## A target Debye temperature among crystals of space group C222

Aim: among 9 crystals of space group C222, find one with a Debye temperature of 428 K, within 7 K. Candidates are calculated one by one with PET-OMat-S in UPET.

Already known for all candidates is the mean atomic mass:

| candidate | mean atomic mass (u) |
|---|---|
| TaV2Ge6 | 79.8 |
| ZrTaNb2Si8 | 56.9 |
| Lu2FeNi3B4C2 | 54.1 |
| TiVW2N2 | 82.4 |
| HfTiNb2Ge8 | 82.8 |
| Hf3VSi8 | 67.6 |
| CoNiSn8 | 106.7 |
| ZrHfTi2Si8 | 49.2 |
| ZrTi2TaSi8 | 49.4 |

The choice is guided by earlier results for crystals of space group C222: a higher mean atomic mass has mostly come with a lower Debye temperature.

1. ZrTaNb2Si8 comes first. Its Debye temperature is 577 K.
2. This is too high. The next candidate should have a higher mean atomic mass. HfTiNb2Ge8, at 82.8 u, gives 410 K.
3. A straight line through the last two results puts the target at a mean atomic mass of about 80.0 u. Of those left, TaV2Ge6 comes nearest (79.8 u) and gives 426 K.

This crystal is the one the search was looking for.